Which of 16 crystals that contain titanium has a shear modulus of 130.2 GPa, within 5.0 GPa? The shear modulus is calculated for one candidate at a time with PET-OMat-S in UPET.

The formation energy of each candidate has been calculated before. The table that follows reports these results.

```
candidate            formation energy (eV/atom)
TiNbAl2Ru4 (P4/mmm)                      -0.695
Ti2NbMoSi4 (Pmm2)                        -0.377
Ti4CoIr7 (C2/m)                          -0.411
Cs2BaTiS4 (P-3m1)                        -1.165
Ti3CrCN3 (Pm)                            -1.019
Ti2Ni2SiSn (Pmn2_1)                      -0.558
Hf3Ti2NbN6 (Amm2)                        -1.613
TiNiIr2Si4 (Pm)                          -0.404
TiMnZnPb (Pmm2)                           0.159
HfTiCuSb3 (Pmm2)                         -0.305
TiAl3Cu (P3m1)                           -0.139
Hf2Ti3CN4 (C2/m)                         -1.625
TiNb5Co8Ag2 (P2/m)                       -0.039
Ti2HgSn (Pmmm)                           -0.152
ZrTiRuN3 (P3m1)                          -1.005
TiVN2 (P-3m1)                            -1.403
```

Among crystals that contain titanium, a higher formation energy has in earlier results mostly gone together with a lower shear modulus. The search draws on this tendency.

1. The first candidate is ZrTiRuN3. Its shear modulus comes out as 108.3 GPa.
2. Too low a result points to a crystal with a lower formation energy. The choice is Cs2BaTiS4, with -1.165 eV/atom. It yields 7.1 GPa.
3. With Cs2BaTiS4, the search moves away from the target. The formation energy clearly does not account for everything. We proceed nonetheless. The next candidate, Hf2Ti3CN4, has a lower formation energy of -1.625 eV/atom, since the last result was too low. It gives 150.3 GPa.
4. The straight line through the previous two results points to a formation energy of about -1.560 eV/atom. The nearest candidate left is Hf3Ti2NbN6, whose formation energy is -1.613 eV/atom. The result is 131.2 GPa.

This meets the target of 130.2 GPa within the tolerance. The crystal sought has been found after four runs.